# Target formation energy for ZrHfSeS5 (single layer): a scan over share of S replaced by O

The target is a formation energy of −1.3984 eV/atom for ZrHfSeS5 (single layer), with a tolerance of 0.0500 eV/atom. The setting varied is the share of S replaced by O. Each run uses PBE in CP2K. Only the settings 0, 40, 60, 80 and 100 % were available for the runs.

At 60 %, the calculation yields −1.7636 eV/atom.

This undershoots the target. To learn which way to move, we try 100 %. The result is −2.3181 eV/atom.

By a linear estimate, the target lies at roughly 34 %. The run is made at 40 %, the nearest available setting. It returns −1.5243 eV/atom.

The result moved toward the target but fell short. We continue to 0 %. This gives −1.2529 eV/atom.

The settings 0 % and 40 % are neighbours, and their results bracket the target of −1.3984 eV/atom. Both results miss the tolerance. The closest result, −1.5243 eV/atom, comes from 40 %. Interpolating linearly between the two gives an estimate of about 21 %.